The task is to find, among 11 crystals of space group Cmmm, one with a maximum atomic spin moment of 1.8 μB within 0.1 μB. Candidates are calculated one after another using PBE in GPAW. Each crystal structure was first relaxed with PBEsol, and the calculations were then performed on the relaxed structures.

For each candidate the density of states near the Fermi level is known from earlier work, and the values are shown below.

```
candidate  DOS within 0.2 eV of the Fermi level (states/eV per atom)
Co2NiPd                                                          1.1
CrCoBr4                                                          0.7
NbRuO4                                                           0.7
FeCo2Sn3                                                         1.0
MnAu3                                                            0.4
MnAg3                                                            0.5
TaCrS4                                                           0.4
MnCu3                                                            0.5
Co3Pd                                                            1.2
Co2NiRu                                                          1.4
TaMnGa2                                                          0.6
```

Among crystals of space group Cmmm, a higher density of states near the Fermi level has mostly gone with a smaller maximum atomic spin moment in earlier results. This helps us decide which candidate to try.

1. For MnAg3, the first candidate, the calculated maximum atomic spin moment is 3.7 μB.
2. Since the value is too high, we try Co3Pd, whose density of states near the Fermi level is higher at 1.2 states/eV per atom. The result is 1.8 μB.

That matches the target of 1.8 μB within the tolerance, and the search is complete after two runs.